This section follows a search for the biaxial strain in the (001) plane at which the volume per atom of Hf2TiVO8 (C2/m) equals 11.060 Å³ within 0.010 Å³, using PBEsol in VASP. The calculations can only be run at the following settings: -2.4, -1.6, -0.8 and 0 %.

We start at 0 % and obtain 11.193 Å³.
Our current result is too high. We know from physics that stretching a crystal usually gives it more volume. This points to -1.6 % as the next setting, and the calculation gives 11.061 Å³.
This is within the tolerance of the target, so the search ends here.